**Pt2Se3S (single layer): solving for the biaxial strain in its plane that yields a given film height**

Goal of this workflow: a film height of 2.593 Å (within 0.010 Å) for Pt2Se3S (single layer), reached by adjusting the biaxial strain in its plane. Each run is a PBE calculation in Quantum ESPRESSO. The settings available for a run are 0, +1.2, +2.4 and +4.8 %, and nothing in between.

Running at 0 % first, we obtain 2.693 Å. With the first run at the end of the range already too high, every remaining candidate lies on one side. The workflow picks +1.2 % and obtains 2.644 Å. A straight line through the last two runs reaches the target at about +2.4 %. The nearest available setting is +2.4 %, which gives 2.596 Å. The result falls within the tolerance, which completes the search.